This entry searches for the biaxial strain in its plane at which the minimum direct gap of AlI3 (single layer) is 2.55 eV, allowing 0.01 eV. PBE calculations in GPAW supply the values. For reference, the settings that can be run are 0, +1, +2 and +3 %. Values in between cannot be computed directly.

The run at +2 % comes out at 2.53 eV. The value is too low, but one point does not show the direction. I try +1 % next, which gives 2.49 eV. This made things worse, so I switch to the other side and run at +3 %, which gives 2.55 eV. The target of 2.55 eV is now met within the tolerance, so the search ends after three runs.